Finding the strain along [11-20] under uniaxial stress that gives Ga2SeS (P3m1) a target volume per atom

At which strain along [11-20] under uniaxial stress does the volume per atom of Ga2SeS (P3m1) reach 22.788 Å³, within 0.020 Å³? We answer this with PET-OMat-S+D3(BJ) calculations in UPET 0.3.1. Runs are possible only at -1, 0, +1 and +2 %.

A first calculation at +1 % yields 23.068 Å³.

The current result is too high. It is known that stretching a crystal usually gives it more volume. This points to 0 %, which gives 22.944 Å³.

Drawing a straight line through the last two results gives about -1.3 %. At -1 %, the nearest setting, the result is 22.801 Å³.

The target is met within the tolerance, and the search is complete.